### A screen of crystals that contain tellurium for a given Young's modulus

We search among 14 crystals that contain tellurium for one with a Young's modulus of 35.8 GPa. A difference of 1.0 GPa is allowed. Each candidate is calculated in turn with PET-MAD-S 1.6 in UPET.

The table shows the volume per atom for each candidate. These values come from earlier calculations.

<table>
<tr><th>candidate</th><th>structure</th><th>volume per atom (Å³)</th></tr>
<tr><td>Cd4TeS3</td><td>P3m1</td><td>27.54</td></tr>
<tr><td>Mg3CdTe3S</td><td>Pmm2</td><td>30.88</td></tr>
<tr><td>Al3Te4</td><td>Fd-3m</td><td>28.27</td></tr>
<tr><td>Al2CuAgTe4</td><td>P1</td><td>29.23</td></tr>
<tr><td>Ge2Sn2Te3Se</td><td>Cm</td><td>29.54</td></tr>
<tr><td>Cd3Hg3Te4Se2</td><td>P3m1</td><td>33.28</td></tr>
<tr><td>MgHg4Te3Se2</td><td>I-4m2</td><td>32.37</td></tr>
<tr><td>MgCdHgTe3</td><td>P3m1</td><td>34.82</td></tr>
<tr><td>Mg2Zn2TeSe3</td><td>P3m1</td><td>26.07</td></tr>
<tr><td>Be2Cd2Te3Se</td><td>R3m</td><td>27.04</td></tr>
<tr><td>CdPbTeSe</td><td>R3m</td><td>28.73</td></tr>
<tr><td>TaNbCu6Te8</td><td>P-42m</td><td>26.46</td></tr>
<tr><td>Cd2Cu4Si2TeSe7</td><td>Cm</td><td>23.51</td></tr>
<tr><td>Mg2Cd3Te3Se2</td><td>Cm</td><td>31.55</td></tr>
</table>

Among crystals that contain tellurium, a larger volume per atom mostly goes with a lower Young's modulus. Earlier results show this. It guides our choice.

Our first choice is Ge2Sn2Te3Se. The calculated Young's modulus is 44.5 GPa.

Too high. We need a larger volume per atom, so we take MgHg4Te3Se2 (32.37 Å³). It gives 35.5 GPa.

The result is close enough to 35.8 GPa, and the search stops here.